Using PBE+D3(BJ) in VASP, we look for the biaxial strain in the (001) plane that brings the mean nearest-neighbour distance of Mo4Te3SeS4 (Pm) to 2.4888 Å, within 0.0005 Å. Here the calculation accepts only a few settings, namely -0.5, 0, +0.5 and +1 %.

At 0 %, our first run yields 2.4827 Å. The value so far is too low. Since stretching a crystal usually moves its atoms apart, we move to +1 %, which gives 2.4891 Å. The result matches 2.4888 Å within the tolerance, which ends the search.